We want to find the biaxial strain in the (010) plane that brings the density of Ti3NbCo12 (Cmmm) to 8.701 g/cm³, give or take 0.010 g/cm³, using PET-OMat-S in UPET 0.3.1. Runs can be done at -2.25, -1.5, -0.75 and 0 %, but not at any setting in between or beyond.

We start at 0 % and get 8.448 g/cm³. The value we have is too low, and we know that stretching a crystal usually lowers its density. That points us to -0.75 %. This run gives 8.533 g/cm³. A linear estimate from the last two runs points to about -2.23 %. We use -2.25 %, the nearest setting we can run, and obtain 8.703 g/cm³. That is close enough to the target of 8.701 g/cm³, so the search ends after three runs.

The runs discussed so far are summarised below in the order they were done.

```
strain (%)  density (g/cm³)
0                     8.448
-0.75                 8.533
-2.25                 8.703
```